PET-OMat-S calculations in UPET 0.3.1 locate the pressure that gives Cd3Br4F2 (I4/mmm) a density of 4.43 g/cm³, within 0.03 g/cm³. The setup permits calculations at 0, 1.5, 3 and 4.5 GPa and at no other settings.

At 0 GPa, the first run yields 4.05 g/cm³. The current result is too low, and pressure raises the density. The search therefore tries 3 GPa next and obtains 4.45 g/cm³. This lies within the tolerance around the target of 4.43 g/cm³, so the search stops after two runs.